Among 8 crystals of space group P-4, we looked for one with a minimum direct gap of 2.00 eV, allowing 0.10 eV, and evaluated the candidates one by one with PBE in Quantum ESPRESSO 7.5. Below, each candidate is shown with its known mean atomic mass.

```
candidate	mean atomic mass (u)
TiSi3O8	21.7
HfSi3O8	32.6
Sc4AlGa3N8	33.0
Al5Ga3N8	28.5
Si3SnO8	27.6
AlGa3In4N8	50.5
Y4AlGa3N8	44.0
Si3GeO8	23.7
```

Earlier results for crystals of space group P-4 show that those with a higher mean atomic mass mostly have a smaller minimum direct gap, which guides the choice among these candidates.

1. A first calculation for AlGa3In4N8 yields a minimum direct gap of 0.47 eV.
2. This is too low, so we turned to a crystal with a lower mean atomic mass: Y4AlGa3N8, whose mean atomic mass is 44.0 u, gives 1.98 eV.

The target, 2.00 eV, is thus matched within the tolerance, and the search ends with this crystal after two runs.